# Which strain along [110] under uniaxial stress gives GeO2 (rutile) the wanted band gap

I looked for the strain along [110] under uniaxial stress that gives GeO2 (rutile) a band gap of 1.535 eV, allowing 0.010 eV either way. The calculations use LDA in PySCF 2.15.1. The geometries come from an earlier relaxation with r2SCAN. The available runs cover -2, -1, 0, +1 and +2 % and nothing in between.

Starting at +2 %, I obtain 1.485 eV. My first run used a setting at one end of the available range, and the value came out too low. That left only the settings on one side. I ran 0 % next, and it gave 1.593 eV. A straight line through the last two runs reaches the target at about +1.1 %. The nearest setting available is +1 %, which gives 1.537 eV. That is close enough, so no further runs were needed.